The target is a change in volume per atom of -1.54 %, within 0.09 %, among 11 beryllium-doped crystals. Each candidate is calculated in turn with PET-OMat-S+D3(BJ), using UPET.

Known values of the distance to the site's neighbours from earlier calculations are collected for all candidates here.

```
candidate    crystal structure                      defect  mean distance to neighbours (Å)
Al4Ga2As3P3               P3m1  Be-doped, cell of 48 atoms                            2.234
AlGa4As5                   I-4  Be-doped, cell of 40 atoms                            2.261
ScBO3                     R-3c  Be-doped, cell of 30 atoms                            1.543
Ga3In2As5                I-4m2  Be-doped, cell of 30 atoms                            2.284
Ga6As5P                   P3m1  Be-doped, cell of 36 atoms                            2.257
Sb2Te3                    R-3m  Be-doped, cell of 35 atoms                            3.101
Ga5BAs6                   P3m1  Be-doped, cell of 48 atoms                            2.191
Si3N4                   P6_3/m  Be-doped, cell of 42 atoms                            1.735
GaAlAs2                   P3m1  Be-doped, cell of 48 atoms                            2.285
Al3As2P                   P3m1  Be-doped, cell of 36 atoms                            2.252
GaAs               zinc blende  Be-doped, cell of 54 atoms                            2.276
```

Among beryllium-doped crystals, a larger distance to the site's neighbours has mostly gone with a smaller change in volume per atom in earlier results, and the search uses this to choose. Be-doped GaAs comes first. Its change in volume per atom is -1.24 %. Too high a value calls for a larger distance to the site's neighbours. The candidate Be-doped GaAlAs2, with 2.285 Å, is calculated next and gives -1.15 %. Be-doped GaAlAs2 does not follow the rule of thumb: its result lies further from the target. The distance to the site's neighbours is only part of the picture. Since the result exceeds the target, Be-doped Sb2Te3 follows, its distance to the site's neighbours being larger at 3.101 Å. The result is -1.59 %. This crystal matches the target of -1.54 % and is the one that was looked for. The search ends after three runs.